# Target density for TiO2 (Pbca): search over the share of Ti replaced by V

The question is at which share of Ti replaced by V the density of TiO2 (Pbca) reaches 4.61 g/cm³, within 0.02 g/cm³. It is answered by PBEsol calculations in the unnamed code. The runs are restricted to 0, 37.5, 50, 87.5 and 100 %.

A starting run at 87.5 % yields 4.55 g/cm³. This is too low, and with one run it is not yet known which way to go. A second run is made at 37.5 %, giving 4.32 g/cm³. The search is turned around to 100 %, on the other side. This gives 4.61 g/cm³. Since the tolerance is satisfied, the search stops at this point, after three runs.